Among 13 crystals that contain tin, one with a mean nearest-neighbour distance of 2.8012 Å, within 0.0400 Å, is sought. Calculations use PBE in SIESTA, for one candidate at a time. For all candidates, the mean atomic mass is known in advance. It is given below.

| candidate | structure | mean atomic mass (u) |
|---|---|---|
| SiSnPb | Cm | 118 |
| Pt3Sn | Cu3Au type | 176 |
| KSn2Br5 | I4/mcm | 85 |
| IrSn2 | fluorite | 143 |
| TiCd2SnO6 | R3 | 49 |
| Ti4GeSn2C | Pm | 64 |
| Si2Ge3Sn2C | Amm2 | 65 |
| Cs2SrSnCl6 | P4/mmm | 68 |
| Mg2AgSn2 | I4_1/amd | 79 |
| Si5Ge4SnC2 | Cm | 48 |
| Li2SnF6 | P-31m | 27 |
| InAuSn | C2/m | 144 |
| TiSnC2 | R-3m | 48 |

Earlier results for crystals that contain tin show that those with a higher mean atomic mass mostly have a larger mean nearest-neighbour distance. This guides the choice of candidate.

For SiSnPb, the first candidate, the mean nearest-neighbour distance is 2.5973 Å.

Too low. The next candidate should have a higher mean atomic mass. InAuSn, at 144 u, gives 2.9022 Å.

A straight line through the last two results puts the target at a mean atomic mass of about 135 u. Of the crystals left, IrSn2 comes nearest, with 143 u. It gives 2.7966 Å.

This crystal meets the target of 2.8012 Å. No more candidates need testing.